## Selecting a crystal from sheets that contain lead by its energy above the bulk

The task is to find, among 8 sheets that contain lead, one with an energy above the bulk of 0.16 J/m² to within 0.01 J/m². I run r2SCAN+D3(BJ) in VASP for one candidate after another.

The table gives the mean nearest-neighbour distance of each candidate, taken from earlier calculations.

| candidate | form | mean nearest-neighbour distance (Å) |
|---|---|---|
| PbO | single layer | 2.2227 |
| HgPbSe2 | 3 layers | 2.7047 |
| SnPbI6 | single layer | 2.9329 |
| CdPbTe2 | single layer | 2.8811 |
| HgPbTe2 | 3 layers | 2.8898 |
| PbI2 | single layer | 3.2463 |
| PbF4 | 3 layers | 2.0442 |
| ZrPbBr6 | 2 layers | 2.6853 |

Earlier results for sheets that contain lead show that those with a larger mean nearest-neighbour distance mostly have a smaller value of energy above the bulk. I use this to choose the next candidate.

My first run is for PbO, and the result is 0.34 J/m².

That is too high, so I take a crystal with a larger mean nearest-neighbour distance next: SnPbI6, whose mean nearest-neighbour distance is 2.9329 Å. It gives 0.18 J/m².

Above the target. A crystal with a larger mean nearest-neighbour distance comes next, PbI2 with 3.2463 Å, giving 0.16 J/m².

The result lies within the tolerance, so this crystal is the one sought.